What strain along the line at right angles to a shortest lattice vector under uniaxial stress puts the electron affinity of GeS2 (single layer) at 3.611 eV? Within 0.020 eV is good enough. We try settings one by one with HSE06@PBE in GPAW 26.7.0. The geometries here were relaxed with PBEsol first. These calculations used them as they were. Runs are possible at -1.5, 0, +1.5 and +3 %. That's the full list.

Start with 0 %. It comes out at 3.711 eV.

We're above the target. Which way to move? One run can't say. So we try -1.5 %, and get 3.616 eV. That is close enough to 3.611 eV. The search is done after two runs.